Target elastic constant C44 in crystals of two elements

Goal: an elastic constant C44 of 35.8 GPa, within 3.0 GPa, among 9 crystals of two elements. Method PET-OMat-S, program UPET, one crystal per run.

Volume per atom for each candidate, from earlier calculations:

| candidate | structure | volume per atom (Å³) |
|---|---|---|
| ZnNi | CsCl type | 12.0 |
| V3Pd | Cu3Au type | 14.0 |
| NiRu7 | Im-3m | 13.9 |
| KPb2 | cubic Laves | 36.7 |
| CdAg | CsCl type | 19.5 |
| ZnAg | CsCl type | 16.1 |
| Ta3Mo2 | I4/mmm | 17.1 |
| ScAl3 | Cu3Au type | 17.3 |
| YMg | CsCl type | 27.4 |

Guide for the search: in earlier results for crystals of two elements, elastic constant C44 mostly falls as volume per atom rises, a larger volume per atom going with a lower elastic constant C44.

The first candidate, ScAl3, gives 58.7 GPa.

Above target, so larger volume per atom next: CdAg, volume per atom 19.5 Å³, gives 42.2 GPa.

Above target. The next candidate, YMg, has a larger volume per atom of 27.4 Å³ and returns 39.8 GPa.

Too high, so the search moves to a larger volume per atom. KPb2, with 36.7 Å³, gives 0.4 GPa.

After four runs, the search ends here. Judging by the results to date and the rule used to choose candidates, the volume per atom of the wanted crystal should lie between 27.4 Å³ and 36.7 Å³, but no remaining candidate has a volume per atom in that interval. The nearest was YMg, with 39.8 GPa.